For BN (P6_3/mmc), the pressure giving a minimum direct gap of 4.742 eV (within 0.010 eV) is determined by HSE06@PBE calculations in GPAW. The crystal structures were relaxed beforehand with rev-vdW-DF2. Runs can be made at 0, 0.5, 1 and 2 GPa and at no other settings.

Starting at 0 GPa, the result is 4.805 eV. With the value of the first run too high at the extreme setting, the search can proceed in one direction only. It continues with 1 GPa, giving 4.692 eV. A straight line through the last two runs reaches the target at about 0.56 GPa. The nearest available setting, 0.5 GPa, gives 4.743 eV. The result meets the target of 4.742 eV within tolerance, so the search stops here, after three runs.

All runs so far, in chronological order:

| pressure (GPa) | minimum direct gap (eV) |
|---|---|
| 0 | 4.805 |
| 1 | 4.692 |
| 0.5 | 4.743 |